At which pressure does the effective hole mass of Ga4In4Se7S (P3m1) reach 0.165 mₑ, within 0.007 mₑ? Calculations with LDA in VASP are used to answer this. Calculations are available at 0, 2, 4 and 8 GPa and at no other settings.

At 0 GPa, the starting point, the result is 0.131 mₑ. The first run was placed at one end of the range of settings, and its result came out too low. Only settings on one side are left to try, so the search moves to 4 GPa, which gives 0.161 mₑ. With this result inside the tolerance, the search stops here, having taken two runs.